Screening crystals of two elements for a given band gap

Which of 11 crystals of two elements has a band gap of 3.29 eV, within 0.20 eV? We answer this by calculating the band gap of one candidate after another with PBE+D3(BJ) in Quantum ESPRESSO 7.5. Prior to these calculations, the structures were relaxed with PBEsol.

The table below gives the known mean atomic mass for every candidate.

| candidate | structure | mean atomic mass (u) |
|---|---|---|
| SiO2 | Cc | 20.0 |
| GeO2 | P6_222 | 34.9 |
| AlAs | rock salt | 51.0 |
| SnC | R3m | 65.4 |
| ZnCu | R-3m | 64.5 |
| Ag3Sb | Pmmn | 111.3 |
| SbS2 | C2/c | 62.0 |
| MgF2 | rutile | 20.8 |
| GaN | zinc blende | 41.9 |
| Al2Se3 | Cc | 58.2 |
| SbSe2 | C2/c | 93.2 |

Earlier results for crystals of two elements show that those with a higher mean atomic mass mostly have a smaller band gap. This guides the choice of candidates. As the first candidate, MgF2 has a band gap of 7.11 eV. Since the result exceeds the target, the next candidate has a higher mean atomic mass. This is ZnCu (64.5 u), which gives 0.00 eV. From the last two results, a linear estimate suggests a mean atomic mass of about 44.3 u. Among the remaining crystals, GaN (41.9 u) is closest, and its value is 1.79 eV. This is below the target, so a crystal with a lower mean atomic mass is next: GeO2, with 34.9 u. It gives 3.29 eV. It is the crystal that was looked for, and the search ends here.